We determine the share of As replaced by P at which ScAs (rock salt) has a linear thermal expansion coefficient at 300 K of 9.43 ×10⁻⁶/K. The tolerance is 0.07 ×10⁻⁶/K. Calculations use PBEsol as implemented in Quantum ESPRESSO 7.5. Calculations are available only at 0, 25, 50, 75 and 100 %.

At 25 %, the first calculation yields 10.24 ×10⁻⁶/K.

The result lies above the target. A second run at 0 % is needed to find the direction. It yields 10.67 ×10⁻⁶/K.

The last two runs define a straight line. This line meets the target at about 72 %. We use 75 %, the nearest available setting, and obtain 9.64 ×10⁻⁶/K.

We draw a straight line through the last two results. It reaches the target at about 90 %. At 100 %, the nearest option, we obtain 9.29 ×10⁻⁶/K.

The closest result, 9.29 ×10⁻⁶/K, comes from 100 %. It still lies outside the tolerance. The target of 9.43 ×10⁻⁶/K lies between the results of the neighbouring settings 75 % and 100 %. A linear interpolation between them gives about 90 %. No setting therefore satisfies the target.

The table below gives every run in chronological order.

```
share replaced (%)  linear thermal expansion at 300 K (×10⁻⁶/K)
25                                                        10.24
0                                                         10.67
75                                                         9.64
100                                                        9.29
```